Which of these 16 crystals that contain tantalum has a mean nearest-neighbour distance of 2.74 Å, within 0.03 Å? I answered this with rev-vdW-DF2 calculations in CP2K 2026.2, one candidate after another.

I already have the mean atomic mass for all candidates, as follows.

```
candidate,structure,mean atomic mass (u)
Ta2Mo3,C2/m,130
TiTa,R-3m,114
ZrTaNb2N4,P-6m2,64
Zr2TaC3,P-3m1,67
TaRh3,Cu3Au type,122
Ta2O5,Pmmn,63
TaN,P-62m,97
Ta3InC,Pm-3m,134
TaNbW2,F-43m,160
HfTaSnTe6,P3m1,138
TaNbVSi6,P2,55
ScTaBi2Cl2,P2/m,119
TaInSe4,P-6m2,102
TaNbMo2S8,Imm2,60
TaC,P-62m,96
TaMoN2,P-6m2,76
```

For crystals that contain tantalum, earlier results suggest that the mean nearest-neighbour distance is mostly larger when the mean atomic mass is higher. I pick the next candidate with this in mind. The first run, on TaNbW2, gives 2.79 Å. Too high, so I move to a lower mean atomic mass and pick HfTaSnTe6 (138 u). The result is 2.91 Å. HfTaSnTe6 did not behave as the rule of thumb predicts and moved the value away from the target. I conclude that the mean atomic mass is not everything and continue. To bring the value down I go to a lower mean atomic mass: ScTaBi2Cl2 at 119 u gives 2.68 Å. The last two results define a straight line that reaches the target at a mean atomic mass of about 124 u. Of the candidates not yet calculated, TaRh3 (122 u) is closest, and its result is 2.74 Å. The result is close enough to 2.74 Å, which makes this the crystal I was after.